At which biaxial strain in the (110) plane does the mean nearest-neighbour distance of AlP (zinc blende) come to 2.364 Å, to within 0.001 Å? This question is addressed through LDA calculations carried out in SIESTA. The available settings are limited to -1, -0.5, 0, +0.5 and +1 %, and calculations at intermediate values are not possible.

The initial run was made at 0 % and produced 2.358 Å.
Because stretching a crystal usually moves its atoms apart, a value that is too low indicates which side of the range to pursue. The run at +1 % was chosen on that basis and yields 2.364 Å.
The result is within the tolerance, so no further runs are required.